We now seek, among 11 crystals that contain aluminium, a crystal with a maximum zone-centre phonon frequency without LO shift of 376.5 cm⁻¹, allowing 5.0 cm⁻¹. The maximum zone-centre phonon frequency without LO shift is obtained with LDA in CP2K for one candidate after another. Previous calculations provide the bulk modulus for all candidates. They are shown in the table that follows.

| candidate | bulk modulus (GPa) |
|---|---|
| Al3GaSbAs3 (R3m) | 68 |
| ScAlBi2O6 (P-6m2) | 162 |
| Al2Cd2Se5 (P-3m1) | 42 |
| AlIn3Sb3P (R3m) | 53 |
| Al2GaInSb4 (P-4m2) | 54 |
| Al2SbAs (P3m1) | 63 |
| AlGa2InBi2As2 (Pm) | 55 |
| AlGa2As3 (I-4m2) | 74 |
| Al5As2P3 (I-4m2) | 83 |
| Al4As3P (P-43m) | 78 |
| Al2TlP3 (I-4m2) | 79 |

The choice is guided by what earlier results show for crystals that contain aluminium: a higher bulk modulus usually comes with a higher maximum zone-centre phonon frequency without LO shift.

The search starts with ScAlBi2O6. Its maximum zone-centre phonon frequency without LO shift is 804.3 cm⁻¹.

Since the value is too high, the next candidate is AlGa2InBi2As2, with a lower bulk modulus of 55 GPa. Its result is 340.4 cm⁻¹.

By a linear estimate the target should lie at a bulk modulus of about 63 GPa. No remaining candidate is closer than Al2SbAs, at 63 GPa, and its result is 361.6 cm⁻¹.

A linear estimate from the last two results places the target near a bulk modulus of 69 GPa. The closest candidate left is Al3GaSbAs3, with 68 GPa. It yields 378.6 cm⁻¹.

With this, the crystal that matches the target of 376.5 cm⁻¹ has been found.